### Selecting a crystal by volume per atom among crystals of space group C2 that contain oxygen

This search looks among 16 crystals of space group C2 that contain oxygen for a volume per atom of 13.3 Å³, within 0.3 Å³, calculating one candidate at a time with PBE+U in VASP 6.6.1.

Known values of mean atomic mass for all candidates are as follows.

```
candidate     mean atomic mass (u)
BaMn2Sb2O7                    50.2
Mn6O5F7                       30.1
Ca8VGe2O14                    29.6
Li5Mn5Fe2O12                  25.5
V2ZnNiO7                      30.7
Ca2Co2CuO5                    34.2
Zn2CrP2O9                     27.8
SrCr2Bi2O7                    60.1
ScNi2BiO6                     46.7
NaFeAs2O7                     31.0
SrNdCo4O7                     44.6
Ca4MnFe8O17                   31.1
V3CrO6                        30.1
Ca4Cr6WO16                    33.8
RbNiGe3O8                     37.7
Sr6Y2Fe4O15                   43.2
```

In earlier results for crystals of space group C2 that contain oxygen, crystals with a higher mean atomic mass mostly show a larger volume per atom, and the candidates are chosen accordingly.

First, BaMn2Sb2O7 is calculated, giving 17.3 Å³.

Since the result is too high, Ca4Cr6WO16 is chosen for its lower mean atomic mass (33.8 u). It gives 16.9 Å³.

Too high. Next comes Li5Mn5Fe2O12, whose mean atomic mass is lower at 25.5 u, and it gives 9.7 Å³.

Drawing a straight line through the last two results points to a mean atomic mass of about 29.6 u. Ca8VGe2O14, with 29.6 u, is nearest among those left and gives 13.4 Å³.

At 13.4 Å³, Ca8VGe2O14 meets the target. In total, four runs were made.